At which pressure does the mean nearest-neighbour distance of TiAl2CoNi2 (Amm2) reach 2.416 Å, within 0.002 Å? We answer this with PBEsol calculations in VASP. The choice is limited to 0, 4, 8 and 12 GPa. A run at a setting in between is not possible.

We start at 8 GPa. The result is 2.388 Å. With the value too low, and knowing that pressure usually brings the atoms closer together, we choose 0 GPa. This run gives 2.417 Å. It is within the tolerance. So two runs were enough to reach the target.